Problem: which of 14 films that contain antimony has a work function of 4.263 eV, to within 0.050 eV? We calculate the work function with PBEsol in the unnamed plane-wave code, one candidate at a time. The table below lists the mean nearest-neighbour distance for each candidate, taken from earlier calculations.

| candidate | crystal structure | film | mean nearest-neighbour distance (Å) |
|---|---|---|---|
| NiSb2(010) | Pnnm | 15.7 Å | 2.4920 |
| ZnSiSb2(11-20) | R3m | 6.4 Å | 2.5521 |
| ThSbTe(100) | P4/nmm | 6.6 Å | 3.1021 |
| CsRbSbCl6(111) | – | 12 Å, Cs at the surface | 2.7435 |
| MnCoSb4(110) | P2/m | 5.7 Å | 2.3869 |
| TiSb2(101) | I4/mcm | 10.8 Å | 2.7910 |
| InAu3Sb2(110) | I4/mmm | 8.4 Å | 2.7566 |
| Cu3SbTe4(100) | I-42m | 6.0 Å | 2.5745 |
| Ti5Al2Sb8(101) | – | 11 Å, Al at the surface | 2.7611 |
| Ba2SrPt3Sb3(10-10) | R32 | 9.1 Å | 2.7772 |
| Hf2AlPt2Sb(110) | I-42d | 4.4 Å | 2.5743 |
| InSb(100) | I-4m2 | 5.8 Å | 3.0410 |
| AuSn2Sb2(001) | C2/c | 13.0 Å | 2.7698 |
| RhSb2(001) | P2_1/c | 9.0 Å | 2.5551 |

Earlier results for films that contain antimony show that those with a larger mean nearest-neighbour distance mostly have a smaller work function. We use this to decide which candidate to try next.

The first candidate is NiSb2(010), and its work function comes out as 4.508 eV. The value exceeds the target. Next is Cu3SbTe4(100), with a larger mean nearest-neighbour distance, namely 2.5745 Å. The calculation gives 4.938 eV. The result for Cu3SbTe4(100) moved away from the target, against the rule of thumb. So the mean nearest-neighbour distance is not all that counts, and we continue the search. Since the value is too high, we pick TiSb2(101), whose mean nearest-neighbour distance is larger at 2.7910 Å. The result is 4.260 eV. The search ends here, since this is the crystal we wanted.